**Among crystals of three elements: finding a crystal with a given mean nearest-neighbour distance**

The task was to find a crystal with a mean nearest-neighbour distance of 2.1084 Å, within 0.0300 Å, among 13 crystals of three elements. Calculations used PBE in Quantum ESPRESSO 7.5, one crystal after another. For each candidate, the mean atomic mass was known in advance. The table gives it.

```
candidate                mean atomic mass (u)
MgHg4S5 (R3m)                              99
Co3NiCu4 (P4/mmm)                          61
Hg6PbS7 (R3m)                             117
HfWO5 (I4mm)                               63
Sc3PbC (Pm-3m)                             71
Zr5C2N3 (C2/m)                             52
HgSbTe2 (P-6m2)                           144
BaSrF4 (Fd-3m)                             50
YCuO2 (P6_3/mmc)                           46
WMoC2 (P-3m1)                              76
PtWMo2 (P4/mmm)                           143
TaWN2 (P-6m2)                              98
KVH3 (cubic perovskite)                    19
```

The choice followed earlier results for crystals of three elements. In these, the mean nearest-neighbour distance was mostly larger where the mean atomic mass was higher. The first candidate was Hg6PbS7. Its mean nearest-neighbour distance came out as 2.6099 Å. Too high. The next candidate needed a lower mean atomic mass. Co3NiCu4 had 61 u and gave 2.4757 Å. That was too high. So a crystal with a lower mean atomic mass came next: KVH3, with 19 u. It gave 2.1045 Å. This crystal met the target of 2.1084 Å. The search ended.